# Finding the strain along [010] under uniaxial stress that gives BaSrCl2F2 (Imma) a chosen uniaxial stress

The question is which strain along [010] under uniaxial stress gives BaSrCl2F2 (Imma) a uniaxial stress of 0.492 GPa, with a tolerance of 0.050 GPa. Runs with PBE in VASP 6.6.1 settle it. The setting must come from the list -1, -0.5, +0.5 and +1 %, as these are the only values at which a run is possible.

We begin at -1 % and obtain -0.514 GPa. So far the value is too low. Given that more stretching needs more tensile stress, the search turns to +0.5 %, where the calculation yields 0.242 GPa. Drawing a straight line through the last two results, we expect the target at about +1.00 %. The nearest setting we can use is +1 %, which yields 0.476 GPa. The value falls within the tolerance, which concludes the search.